This search looks for the biaxial strain in the (001) plane that gives TiTaSi2Ge2 (F222) a volume per atom of 14.75 Å³, within 0.04 Å³. All runs use LDA in VASP. Calculations can be done for -1.6, -0.8, 0, +0.8 and +1.6 % and for no other settings.

The search starts at 0 %, which gives 14.57 Å³. The result is too low. From physics, stretching a crystal usually gives it more volume. That points to +0.8 % as the next setting. +0.8 % gives 14.75 Å³. The value is within the tolerance. The target was 14.75 Å³. Runs made: two runs.